At which pressure does PbTe (rock salt) have a mean nearest-neighbour distance of 3.2766 Å? We accept a deviation of 0.0020 Å. The calculations use rev-vdW-DF2 in CP2K 2026.2. The available settings are 0, 0.5, 1 and 2 GPa. No other values can be used.

Run 1 is at 0 GPa. We get 3.3016 Å. The value so far is too high. Since pressure usually brings the atoms closer together, we move to 1 GPa. It gives 3.2753 Å.

This lies within the tolerance. The search took two runs. An interpolation between the runs puts exactly 3.2766 Å at about 0.951 GPa.